ZnO (wurtzite): finding the right share of Zn replaced by Cd for a target maximum zone-centre vibration frequency

At which share of Zn replaced by Cd does the maximum zone-centre vibration frequency of ZnO (wurtzite) come to 532.3 cm⁻¹, give or take 3.0 cm⁻¹? We answer this with PBEsol runs in the unnamed code. The available settings are limited to 0, 33.3, 66.7, 83.3 and 100 %, and the answer must be sought among these.

We started at 100 % and got 448.0 cm⁻¹. Since the first run already used an extreme setting and its value was too low, the search can only move one way. 66.7 % is next and gives 512.4 cm⁻¹. That moved toward the target but fell short, so a run further on at 0 % gives 530.3 cm⁻¹. This falls within the tolerance of the target, and the search ends after three runs.

The table below collects the runs above, oldest first.

\begin{tabular}{lr}
\hline
share replaced (\%) & max. vibration at Γ (cm⁻¹) \\
\hline
100 & 448.0 \\
66.7 & 512.4 \\
0 & 530.3 \\
\hline
\end{tabular}